We seek the strain along [100] under uniaxial stress at which Ga5As3P2 (Cm) has a density of 4.80 g/cm³, within 0.01 g/cm³. The answer comes from PET-MAD-S 1.6+D3(BJ) calculations in UPET 0.3.1. The available settings are 0, +1.5, +3 and +4.5 %. No others can be used.

The first run, at 0 %, gives 4.93 g/cm³. The current result is too high. Because stretching a crystal usually lowers its density, the search turned to +1.5 %, which gave 4.89 g/cm³. The last two runs define a straight line. It meets the target near +4.9 %. The nearest setting we can use is +4.5 %, which gives 4.79 g/cm³. This is close enough to the target of 4.80 g/cm³. The search stops here.